The aim is the pressure at which NaLaSn2O6 (Fm-3m) has a lattice parameter a of 7.98 Å, to within 0.01 Å. Calculations use SevenNet-0+D3(BJ) in SevenNet 0.13.0. Only the settings 0, 2.5, 5, 7.5 and 10 GPa are available for calculation, and no values in between can be run.

At 0 GPa, the first calculation gives 8.10 Å. It is known that pressure usually shortens the lattice parameters. Because the current value is too high, the next run used 5 GPa and obtained 8.02 Å.

Drawing a straight line through the last two results puts the target near 7.5 GPa. The run at 7.5 GPa, the nearest setting, gives 7.98 Å. That result is within the tolerance, and the search stops after three runs.